### Lattice parameter a of ZrTiO4 (Pmma) as a function of share of Ti replaced by Sn

The aim is to find the share of Ti replaced by Sn at which the lattice parameter a of ZrTiO4 (Pmma) reaches 6.776 Å, within 0.005 Å. This is determined from r2SCAN calculations in the unnamed code. Results can be obtained for 0, 25, 50, 75 and 100 %, and for no setting in between or beyond.

The search begins at 100 %, which gives 6.813 Å.

The first run used the setting at one end of the range. Its value was too high. Only settings on one side are left, so 50 % is next. It gives 6.777 Å.

The result lies close enough to the target of 6.776 Å, so no further run is needed.